# Finding the strain along [001] under uniaxial stress that gives NbReB (Fmmm) a target volume per atom

We look for the strain along [001] under uniaxial stress that brings the volume per atom of NbReB (Fmmm) to 12.64 Å³, with a tolerance of 0.01 Å³. Each run uses PBE in Quantum ESPRESSO. For this task, you pick your runs from -1.5, 0, +1.5 and +3 % and from nothing else.

A first calculation at +3 % gives 12.74 Å³. The current value is too high. From physics we know that stretching a crystal usually gives it more volume, so 0 % is the sensible next choice. It yields 12.57 Å³. A straight line through the last two runs reaches the target at about +1.2 %. The nearest available setting is +1.5 %, which gives 12.65 Å³. With this result the search is complete.